Sought: one of 8 gold-doped crystals with a change in volume per atom of 0.890 %, within 0.080 %. Candidates are calculated one at a time with r2SCAN in VASP 6.6.1.

Earlier calculations provide the distance to the site's neighbours listed below for each candidate.

| candidate | crystal structure | defect | mean distance to neighbours (Å) |
|---|---|---|---|
| CdHgS2 | P-4m2 | Au-doped, cell of 32 atoms | 2.47 |
| MgSiN2 | R-3m | Au-doped, cell of 28 atoms | 2.27 |
| SiC | P6_3mc | Au-doped, cell of 32 atoms | 2.13 |
| In2Pt | antifluorite | Au-doped, cell of 24 atoms | 2.84 |
| ZnCd2SeS2 | Imm2 | Au-doped, cell of 30 atoms | 2.57 |
| MgScGaO4 | R3m | Au-doped, cell of 28 atoms | 2.21 |
| Al3Cu2 | P-3m1 | Au-doped, cell of 30 atoms | 2.70 |
| WSi2 | I4/mmm | Au-doped, cell of 27 atoms | 2.67 |

Among gold-doped crystals, those with a larger distance to the site's neighbours have mostly had a smaller change in volume per atom in earlier results, and the search uses this.

1. For Au-doped MgScGaO4, the first candidate, the change in volume per atom is 2.759 %.
2. Too high. Next is a crystal with a larger distance to the site's neighbours: Au-doped ZnCd2SeS2, at 2.57 Å. It gives 0.873 %.

That is close enough to the target, and this crystal is the one looked for.